We want to find the share of Nb replaced by V at which NbO2 (I4_1/amd) has a density of states near the Fermi level of 0.604 states/eV per atom, to within 0.006 states/eV per atom, using PBEsol calculations in Quantum ESPRESSO. The crystal structures had been relaxed beforehand with LDA. Calculations are available only at the following settings: 0, 25, 50, 75 and 100 %.

A first calculation at 25 % yields 0.306 states/eV per atom.

The value is below the target, but a single run does not show the direction, so we try 50 % next and obtain 0.526 states/eV per atom.

That moved in the right direction without reaching the target. A run further on, at 75 %, gives 0.586 states/eV per atom.

Since the last step helped but fell short, we take a further step to 100 %, which gives 0.618 states/eV per atom.

The search ends without a match. The target of 0.604 states/eV per atom lies between the results for 75 % and 100 %, two neighbouring settings, yet neither is close enough. Of the two, 100 % comes nearest, with 0.618 states/eV per atom. Interpolating linearly between them places the target at roughly 89 %.